Controlling the mean nearest-neighbour distance of GaIn2Sb3 (P3m1) with the biaxial strain in the (0001) plane

To find the biaxial strain in the (0001) plane at which GaIn2Sb3 (P3m1) has a mean nearest-neighbour distance of 2.8002 Å (within 0.0010 Å), I ran MACE-MPA-0 calculations in MACE 0.3.16. Calculations can only be done at 0, +1, +2 and +3 %.

The first run, at +1 %, gives 2.7878 Å. So far the value is too low. The next setting follows from the fact that stretching a crystal usually moves its atoms apart, which points to +3 %. Its result is 2.8000 Å. That result is within the tolerance of the target, which ends the search.